The question addressed by these r2SCAN+D3(BJ) calculations in VASP is at which biaxial strain in the (001) plane the effective electron mass of AuCl3 (P2_1/c) equals 2.03 mₑ, within a tolerance of 0.01 mₑ. Only the settings 0, +1, +2 and +3 % were available for the runs.

A first calculation at +3 % returns 2.09 mₑ.

The opening run sat at one end of the available settings, and the value it produced was too high. The remaining candidates all lie on one side, so +1 % comes next. Its result is 2.03 mₑ.

This meets the target of 2.03 mₑ within the tolerance, so the search stops after two runs.